### In-plane stress of BaSi2 (CdI2 type) as a function of biaxial strain in the (11-20) plane

Which biaxial strain in the (11-20) plane gives BaSi2 (CdI2 type) an in-plane stress of 1.205 GPa, within 0.100 GPa? Runs with PET-OMat-S in UPET 0.3.1 settle it. The available settings are -1.5, -0.75, +0.75 and +1.5 %, and no others can be run.

The first run, at +0.75 %, gives 0.623 GPa. +1.5 % comes next, because more stretching needs more tensile stress and the value so far is too low. It gives 1.255 GPa.

That result is close enough to 1.205 GPa. The search stops after two runs. Interpolation puts the exact value of 1.205 GPa at about +1.441 %.